## A step-by-step screen of crystals that contain strontium for a wanted elastic constant C12

This search asks which of 10 crystals that contain strontium reaches an elastic constant C12 of 77.22 GPa, with a tolerance of 3.00 GPa. The calculations use MACE-MPA-0 in MACE 0.3.16 and treat the candidates one by one. For each candidate we also know the formation energy from previous calculations. These values are collected in the following table.

```
candidate,formation energy (eV/atom)
BaSrHfTaO6 (F-43m),-3.2478
SrZrTeO2 (P4/mmm),-2.2416
Sr3SiO (Pm-3m),-1.3525
SrCaTa2O6 (P4/mmm),-2.9676
Cs5Sr2As3 (I4/mmm),-0.5303
Sr2HgB2O6 (R-3m),-2.4034
SrEuTi2O6 (P4/mmm),-3.2947
BaSr2Ta3O9 (P4/mmm),-3.0085
SrTaRu2Si2 (P4mm),-0.2916
SrMnIn2 (I4/mmm),-0.0054
```

We can let earlier results guide the search. Among crystals that contain strontium, those with a higher formation energy have mostly shown a lower elastic constant C12. To get started, we calculate SrCaTa2O6 and obtain 102.95 GPa. This is too high, so we next try a crystal with a higher formation energy: SrZrTeO2, whose formation energy is -2.2416 eV/atom. It gives 98.30 GPa. Since the result is too high, the next candidate should have a higher formation energy. Cs5Sr2As3, at -0.5303 eV/atom, gives 14.39 GPa. To bring the value up toward the target, we pick a crystal with a lower formation energy, namely Sr3SiO with -1.3525 eV/atom. It yields 22.48 GPa. At this point the search has come to an end without a match. Judging from the results so far and the rule that guided the search, the crystal we are looking for should have a formation energy between -2.2416 eV/atom and -1.3525 eV/atom. However, none of the candidates we have not yet tried falls in that range, so there is nothing left to test. The closest result we obtained was that of SrZrTeO2, at 98.30 GPa, after four runs in total.